The aim was to find the pressure for which the mean nearest-neighbour distance of Pd2TeSe (P-6m2) equals 2.515 Å within 0.001 Å. All runs used PET-MAD-S 1.6 in UPET. Calculations are available only at the following settings: 0, 1, 2 and 3 GPa.

The first setting, 0 GPa, gives a value of 2.534 Å. Because pressure usually brings the atoms closer together, a value that is too high indicates on which side the target lies. The next run was therefore made at 1 GPa and yielded 2.524 Å. A linear estimate from the last two results places the target near 1.9 GPa. At the closest available setting, 2 GPa, we obtain 2.514 Å. The result is within the tolerance, so no further runs were required.